## Screening crystals that contain lead by mean nearest-neighbour distance

Which of 15 crystals that contain lead has a mean nearest-neighbour distance of 2.85 Å, within 0.04 Å? To find out, I calculated the mean nearest-neighbour distance with PET-OMAD-S in UPET 0.3.1 for one candidate after another. Each candidate is listed below with its mean atomic mass, known in advance.

```
candidate                  mean atomic mass (u)
Cd2Pb3Te2S3 (R3m)                         119.8
Y6GaPbB2 (P4/mmm)                          83.2
HfSnPb2O6 (P4mm)                           80.8
Si3SnPbC3 (Pmm2)                           55.8
Tl2SnPbTe4 (C2/m)                         155.6
Pd3Pb (Cu3Au type)                        131.6
MgPbBi2 (P4/mmm)                          162.4
SiGe2Pb (Pmm2)                             95.1
SiGe2Pb3 (P3m1)                           132.5
Cd2Pb3Te5 (C2/m)                          148.4
MgPb2TeO6 (Fm-3m)                          66.2
Ag2PbAsP (P4mm)                           105.8
PbGeO3 (cubic perovskite)                  65.6
Sn2Pb2P2BrCl (P2/m)                       103.6
Pb4Te3Se (R3m)                            161.3
```

For crystals that contain lead, the earlier data suggest a pattern: the mean atomic mass and the mean nearest-neighbour distance mostly rise together. So when I needed a larger mean nearest-neighbour distance, I looked at candidates with a higher mean atomic mass.

1. The first candidate was PbGeO3. Its mean nearest-neighbour distance came out as 2.08 Å.
2. Too low. I picked Pd3Pb next, with a higher mean atomic mass of 131.6 u, and obtained 2.86 Å.

This crystal is the one I was looking for, so the search ends here.